The aim is to find which of 10 crystals that contain fluorine has a minimum direct gap of 2.7 eV, within 0.2 eV, calculating one candidate at a time with optB88-vdW in SIESTA 5.4.2. For all candidates the mean atomic mass is known in advance, as the table shows.

| candidate | mean atomic mass (u) |
|---|---|
| AgSbF4 (R-3m) | 51 |
| CaMgBiF (P4/nmm) | 73 |
| CdPbPF (P4/nmm) | 92 |
| BaF2 (Pnma) | 58 |
| YTaBr7F (P1) | 85 |
| MgZnHF3 (Cmcm) | 25 |
| LuAgF4 (R-3m) | 60 |
| CaZnBiF (P4/nmm) | 83 |
| InF3 (R-3c) | 43 |
| BiF5 (P6_3/mmc) | 51 |

For crystals that contain fluorine, earlier results indicate that minimum direct gap mostly falls where mean atomic mass is higher. The search uses this to pick candidates.

Starting with MgZnHF3, the calculation gives 5.6 eV. Since the result is too high, AgSbF4 is chosen next for its higher mean atomic mass of 51 u, and it gives 2.6 eV. This crystal is the one that was looked for, and the search ends here.